Which of 11 crystals that contain oxygen has a minimum direct gap of 1.53 eV, within 0.20 eV? We calculate the minimum direct gap for one candidate at a time with WC in Quantum ESPRESSO. The structures were relaxed beforehand with HSE06.

The table gives the known mean atomic mass of each candidate.

| candidate | structure | mean atomic mass (u) |
|---|---|---|
| SrSc2HfO6 | P4/mmm | 45.20 |
| LaAlAu2O4 | C2/m | 77.98 |
| TiZn2SnO6 | R3 | 39.33 |
| Ba2TaAlO6 | Fm-3m | 57.86 |
| La2ScInO6 | P2_1/c | 53.36 |
| SrSc2ZrO6 | P4/mmm | 36.48 |
| BiFeO3 | R3c | 62.56 |
| Li2O | Pnma | 9.96 |
| SiGeO4 | I-4 | 27.45 |
| In2O3 | R-3c | 55.53 |
| Ga2O3 | R-3c | 37.49 |

Earlier results on crystals that contain oxygen show mean atomic mass and minimum direct gap moving in opposite directions in most cases. So a higher mean atomic mass points to a smaller minimum direct gap. The first candidate is Li2O. Its minimum direct gap comes out as 5.71 eV. The value is too high. Next comes Ba2TaAlO6, whose mean atomic mass is higher, at 57.86 u. It gives 3.67 eV. That is too high. So we take a crystal with a higher mean atomic mass: LaAlAu2O4, at 77.98 u. It gives 1.50 eV. So this crystal is the one. The search took three runs.